The question here is at which biaxial strain in the (100) plane the volume per atom of Ni4SiGe3 (Pm) reaches 13.003 Å³, to within 0.010 Å³. We answer it with MACE-MPA-0 calculations in MACE 0.3.16. Keep in mind that the search is limited to the settings -2.4, -1.6, -0.8 and 0 %, because runs can only be carried out at these.

To start, we try 0 %, which gives 13.281 Å³. The result so far is too high. Since stretching a crystal usually gives it more volume, the next setting should lie on the side that corrects this, so we ran −0.8 %, which gave 13.186 Å³. A linear estimate from the last two runs puts the target at roughly −2.34 %. The nearest setting available is −2.4 %, and the run there yields 13.006 Å³. That is close enough to the target of 13.003 Å³, and no further runs were needed. In total the search took three runs.